**Matching a desired band gap within a set of crystals of three elements**

The question here is which of 13 crystals of three elements has a band gap of 4.9 eV, within 0.2 eV. The band gap is calculated one candidate at a time with LAK in VASP. Before these calculations, all structures were relaxed with PBEsol. The following table lists the candidates together with their known mean atomic mass.

| candidate | structure | mean atomic mass (u) |
|---|---|---|
| HfWN2 | P-6m2 | 97.6 |
| CdHg3S4 | P3m1 | 105.3 |
| SnSiO4 | Cmmm | 35.1 |
| Ag5I4F | I4/mmm | 106.6 |
| TiSi2O6 | C222 | 22.2 |
| GeSnAs2 | I-42d | 85.3 |
| HfTiGe2 | Cmmm | 92.9 |
| MnTeSe | P2_1/c | 87.2 |
| Si3Ge3N8 | Pm | 29.6 |
| RbCuO | I4/mmm | 55.0 |
| CePd2Si2 | I4/mmm | 81.8 |
| ZrSiO4 | Cmmm | 30.6 |
| SiGe2Pb | R3m | 95.1 |

Among crystals of three elements, a higher mean atomic mass has mostly gone together with a smaller band gap in earlier results. The search uses this as a guide.

A first calculation, for CePd2Si2, yields 0.0 eV.

This is too low, so a crystal with a lower mean atomic mass is next: TiSi2O6, whose mean atomic mass is 22.2 u. It gives 4.8 eV.

Since this is within the tolerance of the target, no further crystals need to be examined.